**Crystals that contain carbon: identification of a crystal with a specified density**

Which of 9 crystals that contain carbon has a density of 2.7 g/cm³ within 0.2 g/cm³? To answer this, the density was calculated candidate by candidate using PBE in VASP. The candidates and their known values of mean atomic mass are given in the table below.

| candidate | mean atomic mass (u) |
|---|---|
| LiBC3 (cubic perovskite) | 11 |
| B3C2 (P6_3/m) | 11 |
| NbC2 (R-3m) | 39 |
| Si3C (Pmmn) | 24 |
| Mo2C3 (Pm-3m) | 46 |
| CrSbC3 (cubic perovskite) | 42 |
| ReC6 (Im-3m) | 37 |
| W2C (cubic Laves) | 127 |
| BeBi2C2 (P-6m2) | 90 |

For crystals that contain carbon, earlier results indicate that the density tends to be higher when the mean atomic mass is higher. This was used to select the next candidate.

The first candidate is NbC2, with a density of 6.4 g/cm³. To lower the result, a candidate with a lower mean atomic mass was selected: LiBC3, with 11 u. It gives 2.2 g/cm³. The value lies below the target. Si3C, whose mean atomic mass is higher at 24 u, was calculated next and gives 2.7 g/cm³. With this result within the tolerance, the search is complete. It required three runs.